## Finding the biaxial strain in the (0001) plane for a target volume per atom in Ti4AlN3 (P6_3/mmc)

The question is at which biaxial strain in the (0001) plane the volume per atom of Ti4AlN3 (P6_3/mmc) reaches 11.609 Å³, within 0.030 Å³. Calculations with PET-MAD-S 1.6 in UPET 0.3.1 answer it. The only settings that can be computed are -2, -1, 0, +1 and +2 %.

At 0 %, the first run gives 11.294 Å³. At this point the value is too low. The relevant fact is that stretching a crystal usually gives it more volume. This points to +2 % as the next setting. The run gives 11.606 Å³. This is within the tolerance of the target. The search stops here.